# Tuning the transverse strain of TiCoSi (P-62m) by strain along [1-100] under uniaxial stress

Calculations with PBEsol in VASP are used to find a suitable strain along [1-100] under uniaxial stress for TiCoSi (P-62m). The target is a transverse strain of −0.59 %. The tolerance is 0.06 %. Calculations are restricted to the settings -2, -1, +1 and +2 %.

At −2 %, the first run gives 0.59 %. The value so far is too high. Since a crystal that is stretched in one direction usually shrinks across it, the next setting is taken from the side this points to. That setting is +1 %. It gives −0.28 %.

Fitting a straight line to the last two runs gives an estimate of +2.1 %. The run is made at +2 %, the nearest available setting. The result is −0.56 %. This value lies within the tolerance. The search is complete after three runs.

The table below lists all runs described above, in the order in which they were made.

| strain (%) | transverse strain (%) |
|---|---|
| −2 | 0.59 |
| 1 | −0.28 |
| 2 | −0.56 |